This search aimed to find, among 8 crystals of space group R3m, one whose volume per atom came within 0.500 Å³ of 14.628 Å³. Each candidate was calculated in turn with PET-OMAD-S using UPET 0.3.1.

For all candidates, the mean atomic mass had already been established. It is listed below.

```
candidate	mean atomic mass (u)
Zn2Cd3Se2S3	72
Al2GaInBAs5	62
AgAsSe2	85
GaBSbP	58
SbP	76
GeSn2C2	67
ScAlMgO4	23
Ti5V2C2N5	31
```

Earlier results for crystals of space group R3m showed that those with a higher mean atomic mass mostly had a larger volume per atom, and this guided the choice of candidates.

First, SbP was calculated, with a result of 22.191 Å³. The result was too high. A candidate with a lower mean atomic mass was therefore chosen, GaBSbP at 58 u, and it gave 18.884 Å³. Based on a linear estimate from the last two results, the target corresponded to a mean atomic mass of about 35 u. Next came Ti5V2C2N5, the nearest remaining candidate (31 u), which gave 9.177 Å³. The search ended without a match. Based on the results and the rule that guided the search, the wanted crystal should have had a mean atomic mass between 31 u and 58 u, but none of the untried candidates fell in that range. The closest result was that of GaBSbP, at 18.884 Å³.